Searching among crystals of space group P6/mmm for a chosen shear modulus

Which of 10 crystals of space group P6/mmm has a shear modulus of 178.40 GPa, to within 2.00 GPa? To find out, the shear modulus is calculated for one candidate at a time with SevenNet-l3i5 in SevenNet.

The formation energy of every candidate is known from earlier calculations and is listed here.

```
candidate  formation energy (eV/atom)
ZrRu3B2                       -0.4904
FeCoSn2                       -0.1036
MgGa6Co6                      -0.2676
Ni3Sn2Sb                      -0.1872
YCo3NiB                       -0.3612
Ni3CuSn2                      -0.0678
SrHfCu10                      -0.0278
TiB2                          -1.0780
LaRu3Pb2                       0.1922
FePdSn2                       -0.2243
```

For crystals of space group P6/mmm, past results indicate that the formation energy and the shear modulus tend to move in opposite directions. A higher formation energy therefore points to a lower shear modulus, which informs the next choice.

The first candidate is FePdSn2, with a shear modulus of 27.25 GPa. The last result is too low. Going to a lower formation energy means TiB2, with -1.0780 eV/atom, and its result is 179.80 GPa. That settles it: this is the crystal that meets the target of 178.40 GPa.